This section concerns the thickness of a film with (11-20) faces needed for the band gap of Be2Cd2TeS3 (P3m1) to reach 1.87 eV, within a tolerance of 0.07 eV. I ran PBE calculations in GPAW at successive settings. Calculations can be carried out only at the following settings: 3.9, 5.9, 7.8 and 9.8 Å.

The initial calculation at 7.8 Å resulted in 1.69 eV.
With the result below the target and no direction yet known, I tried 3.9 Å next, which gave 2.74 eV.
With the target enclosed by the runs at 3.9 Å and 7.8 Å, the next calculation used 5.9 Å and yielded 1.88 eV.
The result agrees with the target within the tolerance, and the search was complete after three runs.